Among 14 crystals of space group Pm-3m, we looked for one with a transverse speed of sound of 2.3 km/s, within 0.2 km/s. The transverse speed of sound was calculated with r2SCAN in VASP, candidate by candidate. The volume per atom of every candidate was already known from earlier calculations. Here they are.

```
candidate,volume per atom (Å³)
Sc3InN4,11.80
TiGa3N4,9.68
WO,11.72
Ti3GaN4,9.63
Co4N,10.20
Sc3InC,18.84
Pb4Te3S,32.88
Ba3SnO,32.64
NbV3C4,9.61
Sb,29.39
Sc3AlC,18.34
TiAl3N4,8.66
Hf3MoC4,11.83
Ti3TlN,14.76
```

For crystals of space group Pm-3m, earlier data linked volume per atom and transverse speed of sound. A larger volume per atom mostly came with a lower transverse speed of sound. That guided which candidate we tried.

We started with NbV3C4. It gave 5.9 km/s. That was too high. So a crystal with a larger volume per atom came next: Ba3SnO, with 32.64 Å³. It gave 2.2 km/s. This was the crystal we were looking for. The search stopped.